Among 11 crystals of space group P2_13, I searched for one with a formation energy of −0.74 eV/atom, within 0.05 eV/atom. The calculations used PBE+U in VASP, one candidate per run. Each candidate's mean atomic mass is already available. I list them below.

\begin{tabular}{lr}
\hline
candidate & mean atomic mass (u) \\
\hline
TlFeSiO4 & 50 \\
EuPdSi & 95 \\
Cs2KCrO3 & 58 \\
K3VO3 & 31 \\
NaCrAlO4 & 24 \\
Cs2RbCoO3 & 65 \\
EuRhP & 95 \\
MnSiO4 & 25 \\
Na3CrO3 & 24 \\
CoAgF4 & 40 \\
RbMnBO3 & 33 \\
\hline
\end{tabular}

I went by a trend seen in earlier results for crystals of space group P2_13. Those with a higher mean atomic mass mostly have a higher formation energy.

The first candidate is MnSiO4. Its formation energy comes out as −2.21 eV/atom.

That is too low. So the next candidate has a higher mean atomic mass: EuPdSi, at 95 u. It gives −0.76 eV/atom.

So EuPdSi fits, with a result of −0.76 eV/atom. I needed two runs to get there.